### Searching crystals of space group R-3m for a target maximum atomic spin moment

Target: a maximum atomic spin moment of 1.480 μB, within 0.080 μB. Candidates: 12 crystals of space group R-3m. Method: vdW-DF-cx in SIESTA, one crystal per run. The structures used here were first relaxed with PBEsol. The tabulated values were then calculated on those fixed structures. Previous calculations provide the density of states near the Fermi level for every candidate:

| candidate | DOS within 0.2 eV of the Fermi level (states/eV per atom) |
|---|---|
| Co3Cu3Sn2 | 1.08 |
| CoRu | 1.39 |
| Fe2NiCu | 0.86 |
| Fe2NiRu | 1.20 |
| Fe2CoNi | 1.41 |
| CoCu | 1.03 |
| Mn2GaTlNi4 | 0.64 |
| Mn2GaCdNi4 | 0.74 |
| CoRh | 1.60 |
| Fe2NiPt | 0.88 |
| Co3Ir | 1.43 |
| Co3Au3Sn2 | 0.94 |

We rely on a trend seen earlier for crystals of space group R-3m: where the density of states near the Fermi level is higher, the maximum atomic spin moment is mostly smaller. This helps decide which candidate comes next.

The calculation for Co3Au3Sn2, our first candidate, returns 1.618 μB. To bring the value down toward the target, we try a higher density of states near the Fermi level. Co3Cu3Sn2, at 1.08 states/eV per atom, gives 1.504 μB. This crystal meets the target of 1.480 μB within the tolerance, so it is the one we were looking for, found after two runs.